Finding the biaxial strain in the (100) plane that gives ZrHfGe2O8 (P2) a chosen minimum direct gap

The aim is to find the biaxial strain in the (100) plane at which the minimum direct gap of ZrHfGe2O8 (P2) reaches 5.531 eV, within 0.005 eV. Calculations with HSE06@PBE in GPAW answer this. Structural relaxation preceded these calculations and was done with r2SCAN. The calculations are available only at the following settings: -1, -0.5, 0, +0.5 and +1 %.

A first calculation is made at 0 %. It yields 5.514 eV. Since the value is too low and one run gives no direction, the next run is at -0.5 %. It yields 5.534 eV. This value is within the tolerance. The search ends after two runs. An interpolation between the runs places the exact value of 5.531 eV at about -0.425 %.